The question addressed here is what strain along [1-100] under uniaxial stress gives NiAuO2 (P6_3/mmc) a density of 10.689 g/cm³, within 0.010 g/cm³. It is answered by a sequence of PBEsol calculations in VASP. Calculations are available only at the following settings: -3, -1.5, 0, +1.5 and +3 %.

The first run, at 0 %, gives 10.710 g/cm³. So far the result is too high. It is known that stretching a crystal usually lowers its density. The search therefore moves to +1.5 %, which yields 10.662 g/cm³. The target of 10.689 g/cm³ is not reached within the tolerance at any available setting. It falls between the values obtained at 0 % and +1.5 %, which are neighbours in the list of settings. The setting 0 % gives the nearest value, 10.710 g/cm³, and linear interpolation suggests about +0.7 % for the target.